The task is to find the biaxial strain in the (0001) plane at which the minimum direct gap of MgZnO2 (P-6m2) reaches 3.78 eV, within 0.01 eV. Calculations with GLLB-SC in GPAW 26.7.0 answer it. Before these calculations, the structures had been relaxed with PBEsol. The search is limited to -2, -1, 0, +1 and +2 %. Runs cannot be made at any other setting.

First run: at +2 %, the value is 3.71 eV. No setting lies past the one used first. That first value was too low. The search can therefore move in one direction only. It moves to +1 %, which gives 3.74 eV.

The last two runs define a straight line. It meets the target near -0.3 %. The run is made at 0 %, the nearest setting, and gives 3.79 eV. The result meets the target of 3.78 eV within the tolerance. The search stops after three runs.